The density of 12 crystals that contain niobium is calculated one candidate at a time, with SG4 in VASP, until one reaches 9.0 g/cm³ within 0.3 g/cm³.

The candidates and their known mean atomic mass are as follows.

| candidate | mean atomic mass (u) |
|---|---|
| Nb3Ag4 (I4/mmm) | 101 |
| NbGaO2 (R-3m) | 49 |
| TaNb3B4 (Pm-3m) | 63 |
| Nb3Pd4 (I4/mmm) | 101 |
| Nb3Ni4 (I4/mmm) | 73 |
| Nb3Au4 (I4/mmm) | 152 |
| NbRhIr2 (P4/mmm) | 145 |
| NbRuGe (P-6m2) | 89 |
| Nb3Pt4 (I4/mmm) | 151 |
| Nb2W (I4/mmm) | 123 |
| TaNbW2 (Pmmm) | 160 |
| NbCo2Rh (P4/mmm) | 78 |

The choice is guided by earlier results for crystals that contain niobium: a higher mean atomic mass usually comes with a higher density.

Starting with NbRuGe gives a density of 9.8 g/cm³.

Too high. Next is a crystal with a lower mean atomic mass: NbCo2Rh, at 78 u. It gives 10.4 g/cm³.

The result for NbCo2Rh moved away from the target, against the rule of thumb, so mean atomic mass is not all that counts. Being too high, this points towards a lower mean atomic mass. The candidate TaNb3B4, with a mean atomic mass of 63 u, gives 8.8 g/cm³.

With 8.8 g/cm³, TaNb3B4 meets the target.